**Screening the maximum zone-centre phonon frequency without LO shift of crystals of space group P4/nmm**

Among 12 crystals of space group P4/nmm, we seek one whose maximum zone-centre phonon frequency without LO shift is 610 cm⁻¹ within 20 cm⁻¹, calculating candidates one by one with PET-MAD-S 1.6+D3(BJ) in UPET.

Earlier calculations provide the volume per atom of all candidates, as summarized below.

| candidate | volume per atom (Å³) |
|---|---|
| LaBiS2O | 22.41 |
| ZnSe | 22.12 |
| BaAuTeF | 23.79 |
| KAgTe | 29.32 |
| BaLiTeF | 24.22 |
| BaBiS2F | 24.45 |
| YScN2 | 12.97 |
| SrPbH4 | 14.53 |
| PbO | 20.75 |
| SrPbCl4 | 27.21 |
| SrPbBr4 | 32.10 |
| CaPbF4 | 15.27 |

The choice is guided by earlier results for crystals of space group P4/nmm: in these, a larger volume per atom mostly comes with a lower maximum zone-centre phonon frequency without LO shift.

1. First, CaPbF4 is calculated, giving a maximum zone-centre phonon frequency without LO shift of 457 cm⁻¹.
2. The next candidate, YScN2, has a smaller volume per atom of 12.97 Å³, chosen because the last result was too low. Its result is 623 cm⁻¹.

YScN2 meets the target with 623 cm⁻¹, after two runs.